Band gap across crystals that contain lanthanum: finding a suitable candidate

Among 10 crystals that contain lanthanum, we want the one whose band gap lies within 0.100 eV of 5.038 eV. We calculate the band gap for one candidate at a time with LDA, using CP2K. Keep in mind that the geometries come from an earlier relaxation with PBEsol.

Each candidate's mean atomic mass is known beforehand and appears in the table below.

```
candidate	mean atomic mass (u)
LaFe2AsN (Cmcm)	68
LaScAlBiO6 (Pm)	52
La2NiSiS6 (P4/mmm)	56
LaTiGe2 (Cmcm)	83
LaYAl2O6 (P4/mmm)	38
La2NiSnO6 (P4/mmm)	55
LaYCuS4 (I4mm)	60
LaScAl4Bi2O12 (P-42m)	45
LaB2ClO4 (P-1)	32
La2MgO4 (I4/mmm)	52
```

Among crystals that contain lanthanum, a higher mean atomic mass has mostly gone with a smaller band gap in earlier results, and this guides which candidate to try next.

1. Starting with LaTiGe2, we obtain 0.000 eV.
2. The result falls short, so we pick LaScAl4Bi2O12, with a lower mean atomic mass of 45 u. Its result is 2.327 eV.
3. Since the value is too low, the next choice is LaB2ClO4, whose mean atomic mass of 32 u is lower. It yields 4.979 eV.

This crystal falls within the tolerance of the target, so the search ends with it.